Goal: find the share of Rb replaced by Cs at which the lattice parameter c of RbAsO2 (Pbcm) reaches 5.520 Å, within 0.006 Å. Calculations with r2SCAN in VASP. The available settings are 0, 25, 50, 75 and 100 %, and no others can be run.

The starting run, at 50 %, yields 5.551 Å. The value is above target. To find the direction, a second run at 25 % gives 5.521 Å. This is within tolerance of the target, so the search ends.